# Setting the volume per atom of Cd2SeS (P3m1) through the choice of biaxial strain in the (11-20) plane

At which biaxial strain in the (11-20) plane does the volume per atom of Cd2SeS (P3m1) reach 26.1 Å³, within 0.1 Å³? PBEsol calculations in VASP 6.6.1 answer this. No setting other than -1.5, 0, +1.5 and +3 % can be run.

The run at 0 % comes first and returns 26.5 Å³.

The value so far is too high. Since stretching a crystal usually gives it more volume, the next setting is −1.5 %, which gives 26.1 Å³. The result is close enough to 26.1 Å³, and the search ends here.